**Finding the biaxial strain in the (100) plane that gives CdSn2Pb3Te6 (Amm2) a chosen density**

Aim: find the biaxial strain in the (100) plane at which CdSn2Pb3Te6 (Amm2) has a density of 7.329 g/cm³, within 0.020 g/cm³. Method: PBE, run in Quantum ESPRESSO. No setting other than -3, -2, -1 and 0 % can be run.

The first run, at 0 %, gives 7.189 g/cm³. -2 % is tried next because the value so far is too low and stretching a crystal usually lowers its density. The result is 7.461 g/cm³. The last two runs, joined by a straight line, point to about -1.0 %. The run is made at -1 %, the nearest setting, and gives 7.323 g/cm³. The result is within the tolerance. The search is complete after three runs.